At which biaxial strain in the (001) plane does the volume per atom of Si3Ge3N8 (Imm2) reach 9.341 Å³, within 0.020 Å³? Calculations with PBEsol in Quantum ESPRESSO 7.5 answer this. Runs are possible only at the following settings: 0, +1, +2 and +3 %.

At 0 % the result is 9.110 Å³. So far the result is too low, and because stretching a crystal usually gives it more volume, the search moves to +1 %: 9.218 Å³. Taking the last two runs as a straight line, the target falls at about +2.1 %. The closest setting available, +2 %, yields 9.330 Å³. That is close enough to the target, so the search stops here.